We sought, among 10 films that contain zinc, a crystal with a work function of 4.229 eV to within 0.050 eV. Candidates were calculated one after another with PBE using VASP.

Values of the mean nearest-neighbour distance from earlier calculations are collected for all candidates in the following table.

| candidate | crystal structure | film | mean nearest-neighbour distance (Å) |
|---|---|---|---|
| Li2Zn3CuN3(110) | – | 10 Å, Cu at the surface | 2.0027 |
| Ti2Zn(110) | I4/mmm | 4.3 Å | 2.6630 |
| Na2ZnHgSb2(100) | – | 9 Å, Hg at the surface | 2.9412 |
| Li2Zn3Cu(111) | – | 11 Å, Cu at the surface | 2.4954 |
| ZnCu4(110) | I4/m | 8.2 Å | 2.5044 |
| Mg4ZnPd(100) | C2/m | 20.2 Å | 2.7671 |
| TiZn(110) | CsCl type | 4.4 Å | 2.6356 |
| ZnPd2(010) | Pnma | 4.2 Å | 2.5975 |
| ScZn2(001) | I4_1/amd | 17.7 Å | 2.7474 |
| Nb2Zn3Ag3(111) | – | 9 Å, Ag at the surface | 2.7209 |

The choice of candidates was guided by earlier results for films that contain zinc, in which a larger mean nearest-neighbour distance mostly goes with a smaller work function. For ScZn2(001), the first candidate, the calculation yields 3.496 eV. To raise the result, we selected a crystal with a smaller mean nearest-neighbour distance: ZnCu4(110), at 2.5044 Å. Its calculation yields 4.250 eV. The result lies within the tolerance, and this crystal is therefore the one sought.